Searching indium-doped crystals for a target substitution energy

12 indium-doped crystals are candidates. Target substitution energy: 4.4 eV, within 0.2 eV. Each is calculated in turn with rev-vdW-DF2 in VASP.

Earlier calculations give the change in volume per atom of each candidate:

| candidate | crystal structure | defect | change in volume (%) |
|---|---|---|---|
| WSnTe4 | P-6m2 | In-doped, cell of 24 atoms | 0.0 |
| WMoTeS3 | P3m1 | In-doped, cell of 24 atoms | 3.2 |
| W2Mo2Te7Se | P3m1 | In-doped, cell of 36 atoms | 2.0 |
| Mg2Al2Se5 | P-3m1 | In-doped, cell of 36 atoms | 1.4 |
| GeSe2 | CdI2 type | In-doped, cell of 27 atoms | 1.3 |
| TaPtSe4 | P-3m1 | In-doped, cell of 24 atoms | 1.6 |
| Pt3Se5S | P3m1 | In-doped, cell of 36 atoms | 1.3 |
| Ge2Sn2Te3Se | Pm | In-doped, cell of 32 atoms | -0.7 |
| Pt3TeSe2S3 | Cm | In-doped, cell of 27 atoms | 3.4 |
| MoSnSe4 | P-6m2 | In-doped, cell of 24 atoms | -0.4 |
| NbMoSe3S | P3m1 | In-doped, cell of 36 atoms | 2.1 |
| HfWTe3S | P3m1 | In-doped, cell of 24 atoms | 0.9 |

The choice is guided by earlier results for indium-doped crystals: where the change in volume per atom is larger, the substitution energy is mostly higher. First candidate: In-doped W2Mo2Te7Se, substitution energy 3.1 eV. That is too low, so the next candidate has a larger change in volume per atom: In-doped WMoTeS3, with 3.2 %. It gives 4.3 eV. This crystal meets the target of 4.4 eV within tolerance. Search ends.